### Screening crystals that contain lithium for a target formation energy

We are given 10 crystals that contain lithium and need one with a formation energy of -2.26 eV/atom, to within 0.09 eV/atom. Candidates are calculated one by one using PBE in Quantum ESPRESSO.

From earlier calculations we already have the volume per atom for every candidate:

| candidate | structure | volume per atom (Å³) |
|---|---|---|
| LiZnSn2 | P-3m1 | 22.676 |
| NaLiNb2O6 | R32 | 11.570 |
| Li4ZrPbO6 | C2 | 10.741 |
| LiRu6P4 | P-6m2 | 13.639 |
| LiTlSnP2 | P-4m2 | 27.469 |
| Li2AlGaO4 | C2/m | 8.689 |
| Ca2LiBiO4 | P4/mmm | 15.025 |
| K2LiP | Cmcm | 28.765 |
| Li2ZnGe2O6 | P2 | 14.581 |
| LiHgO | P4/mmm | 13.858 |

To guide the choice, we use a trend from earlier results for crystals that contain lithium: those with a larger volume per atom mostly have a higher formation energy. To start, we take Ca2LiBiO4, which gives -1.72 eV/atom. To bring the value down, Li4ZrPbO6 is calculated (volume per atom 10.741 Å³, smaller): -2.08 eV/atom. To bring the result down, the search picks a crystal with a smaller volume per atom: Li2AlGaO4 (8.689 Å³). It gives -2.31 eV/atom. With this crystal the search ends after three runs.